## Searching crystals of three elements for a chosen band gap

Candidates are calculated one after another until one has a band gap of 1.4 eV, within 0.2 eV. The pool holds 11 crystals of three elements. The method is mBJ in VASP. Before these calculations, all structures were relaxed with r2SCAN.

Already known for all candidates is the mean atomic mass. It appears in the table.

| candidate | mean atomic mass (u) |
|---|---|
| MgMnO2 (P2_1/m) | 28 |
| Na2CO3 (P6_3/mmc) | 18 |
| In2HgSe4 (I-4) | 107 |
| Al2CdS4 (I-4) | 42 |
| BeSiN2 (I-42d) | 16 |
| ScAlO3 (R3c) | 24 |
| PdRuGe2 (Pmn2_1) | 88 |
| InAlSb2 (R3m) | 96 |
| Sr3Nb2O8 (R-3m) | 44 |
| Sc2Ge2O7 (C2/c) | 32 |
| YIn4N5 (I4/m) | 62 |

Among crystals of three elements, a higher mean atomic mass mostly goes with a smaller band gap. This rule comes from earlier results. It is used to pick the next candidate.

The first candidate is BeSiN2. Its band gap comes out as 5.1 eV.

The target is lower. Hence YIn4N5 is tried, whose mean atomic mass is higher at 62 u. Its value is 1.4 eV.

The crystal matches the target within the tolerance. No further candidates are needed.